Screening crystals of four elements by minimum direct gap

Among 12 crystals of four elements, we seek one whose minimum direct gap is 1.268 eV, to within 0.100 eV. Runs in VASP 6.6.1 with HSE06 give the minimum direct gap candidate by candidate. These calculations use structures relaxed earlier with PBEsol. The following list shows the mean atomic mass, known for all candidates.

| candidate | structure | mean atomic mass (u) |
|---|---|---|
| Zr2HfGeS8 | C222 | 57.50 |
| AlGaIn2N4 | Pm | 47.80 |
| YAlGaN3 | P3m1 | 37.94 |
| CdSnPbSe3 | P3m1 | 112.54 |
| GaBPN | P3m1 | 31.38 |
| Cs2GeI3Cl3 | R3m | 91.72 |
| HgPbSeS | Pmm2 | 129.71 |
| Al2GaSb2As | P3m1 | 73.69 |
| Al6Sb3As2P | Cm | 59.00 |
| BaTiFe2O6 | R3 | 39.29 |
| Cs2GaAgF6 | Fm-3m | 55.74 |
| NbVIn2O8 | P2 | 41.79 |

Earlier results on crystals of four elements guide the selection. Where the mean atomic mass is higher, the minimum direct gap is mostly smaller. We start with CdSnPbSe3. Its minimum direct gap comes out as 0.639 eV. That is too low, so the next candidate has a lower mean atomic mass: Cs2GeI3Cl3, at 91.72 u. It gives 1.094 eV. The linear estimate from the last two results is a mean atomic mass of about 83.76 u. The nearest remaining candidate is Al2GaSb2As, at 73.69 u, which gives 0.346 eV. For Al2GaSb2As, the value moves the wrong way. The mean atomic mass alone does not settle the outcome. Since the value is too low, we choose AlGaIn2N4, whose mean atomic mass is lower at 47.80 u. Its result is 1.644 eV. A linear estimate points to a mean atomic mass of roughly 55.30 u. The closest remaining candidate is Cs2GaAgF6, with 55.74 u. It yields 4.729 eV. The result for Cs2GaAgF6 breaks the expected trend and moves away from the target, so more than the mean atomic mass counts. Since the value is too high, we choose Al6Sb3As2P, whose mean atomic mass is higher at 59.00 u. Its result is 1.179 eV. The result matches the target of 1.268 eV within the tolerance. This is the crystal the search looks for.